# How a crystal with a target band gap is picked out from crystals that contain gallium

Here it is shown how one of 8 crystals that contain gallium can be found with a band gap within 0.06 eV of 1.34 eV. Each calculation is made with WC+SOC in Elk and covers a single candidate. For the relaxation of the crystal structures, which was done before these calculations, PBEsol had been used.

Before the search is started, the mean atomic mass is known for every candidate, as shown below.

\begin{tabular}{lrr}
\hline
candidate & structure & mean atomic mass (u) \\
\hline
Ga2SbAs & P-4m2 & 84 \\
GaAs & wurtzite & 72 \\
GaP & zinc blende & 50 \\
GaN & zinc blende & 42 \\
GaAs & zinc blende & 72 \\
GaAlSb2 & P3m1 & 85 \\
GaAlP2 & P3m1 & 40 \\
GaPt3 & Cu3Au type & 164 \\
\hline
\end{tabular}

The choice of candidates can be guided by earlier results for crystals that contain gallium. In those, the band gap was mostly smaller when the mean atomic mass was higher.

1. A value of 0.15 eV is obtained for GaAs (wurtzite), the first candidate.
2. The value is too low. The next candidate is therefore GaAlP2, whose mean atomic mass of 40 u is lower, and 1.36 eV is found for it.

With this crystal the target is reached, so no further candidates need to be calculated.